## Selecting from crystals of space group P4/nmm that contain germanium by mean nearest-neighbour distance

Which of 12 crystals of space group P4/nmm that contain germanium has a mean nearest-neighbour distance of 2.50 Å? A deviation of up to 0.02 Å is accepted. The mean nearest-neighbour distance is computed with PBE in VASP 6.6.1, for one crystal after another. The table below gives the known mean atomic mass of each candidate.

```
candidate   mean atomic mass (u)
InFe2Co4Ge                    67
HfPdGe                       119
TaPdGe                       120
SrGeN2                        47
LiBe2CdGe                     42
TaPtGe                       150
CoNiGe4                       68
LaPt2SiGe                    126
TaNiGe                       104
BaWGe                        131
EuPd2Ge2                     102
HfGeN2                        70
```

The choice of candidates is guided by earlier results for crystals of space group P4/nmm that contain germanium. In these, the mean nearest-neighbour distance is mostly larger when the mean atomic mass is higher.

The first calculation is for HfGeN2. The mean nearest-neighbour distance is 2.17 Å.

Since the value is too low, the next crystal needs a higher mean atomic mass. LaPt2SiGe has a mean atomic mass of 126 u. Its calculated value is 2.66 Å.

A straight line through the last two results puts the target at a mean atomic mass of about 108 u. Among the remaining candidates, TaNiGe comes nearest, at 104 u. It gives 2.51 Å.

The sought crystal has been found. No further candidates are checked.